## Screening crystals that contain lutetium for a crystal with a given volume per atom

Which of 12 crystals that contain lutetium has a volume per atom of 12.1 Å³, within 0.2 Å³? We answer this by calculating candidates one by one with MACE-MPA-0+D3(BJ) in MACE.

For each candidate, the mean atomic mass is known in advance, as listed here.

| candidate | structure | mean atomic mass (u) |
|---|---|---|
| LuGaO3 | R32 | 58.5 |
| LuGaO3 | R-3c | 58.5 |
| LuYGa2O6 | I-42m | 49.9 |
| LuYIn2O6 | I-42m | 59.0 |
| La2LuAlO6 | C2/m | 57.6 |
| LuYSc2O6 | I-42m | 45.0 |
| LuYAl2O6 | I-42m | 41.4 |
| LuScAl2O6 | R3 | 37.0 |
| Lu4S5O | C2 | 87.6 |
| LaLuO3 | C2/m | 72.4 |
| LaLuSc2O6 | R3 | 50.0 |
| Lu2Si2O7 | C2/m | 47.1 |

Earlier results help here. Among crystals that contain lutetium, those whose mean atomic mass is higher mostly have a volume per atom that is larger, and this guides the choice. The search opens with LaLuO3, whose volume per atom is 14.2 Å³. Being above the target, this points to a lower mean atomic mass, so we try LuYIn2O6 at 59.0 u. It yields 13.2 Å³. Joining the two most recent results by a straight line, the target should lie at a mean atomic mass of roughly 44.3 u. We therefore try LuYSc2O6 (45.0 u) and obtain 12.2 Å³. It matches the target of 12.1 Å³, and the search stops with this crystal.